Calculations with r2SCAN in VASP are used to find the pressure at which the volume per atom of WSnO5 (Pmm2) comes to 13.72 Å³, to within 0.04 Å³. Calculations are available only at 0, 4, 8 and 12 GPa.

Initially, a run is made at 0 GPa. It returns 14.02 Å³.
The value obtained so far is too high. Since pressure lowers the volume per atom, the next setting is 8 GPa, which gives 13.45 Å³.
A straight line through the two most recent results suggests the target near 4.2 GPa. The closest available setting is at 4 GPa, and there the value is 13.72 Å³.
The result meets the target of 13.72 Å³ within the tolerance, so the search stops after three runs.

A complete list of the runs, in the order in which they were made, is given in the table below.

| pressure (GPa) | volume per atom (Å³) |
|---|---|
| 0 | 14.02 |
| 8 | 13.45 |
| 4 | 13.72 |